This section determines the biaxial strain in the (010) plane for which TaW3S8 (Pmm2) has a mean nearest-neighbour distance of 2.410 Å, with a tolerance of 0.001 Å. The calculations were done with VASP at the rev-vdW-DF2 level. Permitted settings for the runs: -3, -2, -1 and 0 %.

A first calculation at 0 % yields 2.424 Å. The current result is too high. Since stretching a crystal usually moves its atoms apart, the next run uses -1 %, on the side this indicates. It gives 2.418 Å. The linear estimate is -2.3 %. The next run is therefore at -2 %, and it gives 2.412 Å. The last step went in the right direction but not far enough, so the next run is at -3 %. It gives 2.407 Å. The search ends without a match. Between the adjacent settings -3 % and -2 % the result crosses the target of 2.410 Å, yet both results lie outside the tolerance. Best result: 2.412 Å, at -2 %. Estimated setting for 2.410 Å by linear interpolation: about -2.4 %.